Screening crystals that contain aluminium by electronic permittivity

Question: which of 13 crystals that contain aluminium reaches an electronic permittivity of 9.45, within 0.20? I answer it one calculation at a time, with PBEsol in VASP 6.6.1.

Earlier calculations give the band gap of each candidate:

```json
[
  {"candidate": "YScAl2N4 (P-42m)", "band gap (eV)": 1.705},
  {"candidate": "ScAlGaInN4 (Pm)", "band gap (eV)": 1.799},
  {"candidate": "AlGa2N3 (Imm2)", "band gap (eV)": 2.438},
  {"candidate": "YAlO3 (P3m1)", "band gap (eV)": 2.851},
  {"candidate": "Al2GaAsP2 (I-4m2)", "band gap (eV)": 1.395},
  {"candidate": "AlGa2P3 (I-4m2)", "band gap (eV)": 1.476},
  {"candidate": "Sc2AlGaN4 (R3m)", "band gap (eV)": 0.630},
  {"candidate": "AlGa2B3N6 (P31m)", "band gap (eV)": 3.682},
  {"candidate": "Al2InP3 (Imm2)", "band gap (eV)": 1.423},
  {"candidate": "Al8As7P (Pmm2)", "band gap (eV)": 1.266},
  {"candidate": "CsKNaAlH6 (F-43m)", "band gap (eV)": 2.141},
  {"candidate": "AlInS3 (R3c)", "band gap (eV)": 1.594},
  {"candidate": "MgZnAl2Ga2O8 (Imm2)", "band gap (eV)": 3.488}
]
```

For crystals that contain aluminium, I know from earlier results that the electronic permittivity is mostly lower when the band gap is larger. I pick candidates accordingly. The first calculation, for AlInS3, gives 8.31. That is below the target. Next is Al8As7P, with a smaller band gap of 1.266 eV. Result: 9.43. That is the crystal sought. I needed two runs to find it.